# Finding a crystal with a chosen degree of spin polarisation near the Fermi level among crystals of space group P-4m2

The question in this section is which of 11 crystals of space group P-4m2 has a degree of spin polarisation near the Fermi level of 21 %, to within 2 %. The degree of spin polarisation near the Fermi level was calculated one candidate at a time with LDA in VASP.

The table below gives the mean atomic mass of every candidate, which was known beforehand.

```
candidate   mean atomic mass (u)
RbYCuN2                     53.2
FeNi3Pt4                   126.5
CoNi3PdPt3                 115.8
FePd3Pt4                   144.4
TiNbO4                      34.1
Co3Ni3Pt2                   92.9
RbInCuN2                    58.4
HfVO4                       48.9
MnCoNi3Pd3                  76.2
TiTaO4                      48.8
FeCoNi3Pt3                 109.5
```

The choice of candidates was guided by earlier results for crystals of space group P-4m2, in which a higher mean atomic mass is mostly accompanied by a lower degree of spin polarisation near the Fermi level.

I began with FeCoNi3Pt3, which gives 56 %. As this is too high, a crystal with a higher mean atomic mass was needed, and FePd3Pt4, at 144.4 u, gives 3 %. A linear estimate based on the last two results suggests a mean atomic mass of about 132.5 u. Of the remaining crystals, FeNi3Pt4 (126.5 u) lies nearest to this, and its result is 25 %. The search therefore ended without a match. On the basis of the results so far and the rule guiding the search, the crystal being sought should have a mean atomic mass between 126.5 u and 144.4 u, yet none of the untried candidates falls within that range. The closest result was that of FeNi3Pt4, at 25 %.